# Finding a match for a given band gap in crystals of three elements

Search among 9 crystals of three elements for a band gap of 1.65 eV, tolerance 0.04 eV. Method: TM in VASP, one candidate per run. The crystal structures were relaxed beforehand with HSE06+D3.

For every candidate, the mean atomic mass is known in advance. It is given below.

\begin{tabular}{lrr}
\hline
candidate & structure & mean atomic mass (u) \\
\hline
Mg2Al2Se5 & P-3m1 & 55.27 \\
Al2Cd2Se5 & P-3m1 & 74.85 \\
Ca2Al2Se5 & P-3m1 & 58.78 \\
InGeTe3 & R-3 & 114.05 \\
Bi2Te2Se & R-3m & 150.43 \\
Zn2Al2Se5 & P-3m1 & 64.40 \\
CSO & R3m & 20.02 \\
Ga4Se3S & Pm & 68.48 \\
ZrCu2Cl6 & R-3 & 47.89 \\
\hline
\end{tabular}

In earlier results for crystals of three elements, mean atomic mass and band gap mostly move in opposite directions. A higher mean atomic mass points to a smaller band gap. The next candidate is picked on that basis.

Zn2Al2Se5 is calculated first and gives 0.60 eV. Below target. Next candidate: ZrCu2Cl6, whose mean atomic mass is lower at 47.89 u. Result: 1.62 eV. The target was 1.65 eV. This crystal meets it, so the search stops.